The aim is to find the biaxial strain in the (001) plane at which YSc4N5 (C2/m) has a strain normal to the plane of 1.1 %, within 0.1 %. Method: LDA in SIESTA 5.4.2. The available settings are -2, -1, +1 and +2 %, and no others can be run.

The first run, at +1 %, gives -0.5 %.
The current value is too low. It is known that a crystal that is stretched in a plane usually gets thinner across it. This points to -2 %, and the run there gives 1.1 %.
Close enough to the target. Search finished after two runs.